We sought the biaxial strain in the (0001) plane at which the volume per atom of Ti4Al2CN (P-3m1) reaches 13.34 Å³ within 0.02 Å³, using PBEsol calculations in CP2K. Calculations are available only at the following settings: 0, +0.75, +1.5 and +2.25 %.

We began at +0.75 %, which yields 13.49 Å³.
Because stretching a crystal usually gives it more volume, a value that is too high indicates on which side the target lies. The next run was therefore made at 0 % and yielded 13.35 Å³.
The tolerance is thus satisfied, and the search terminates after two runs.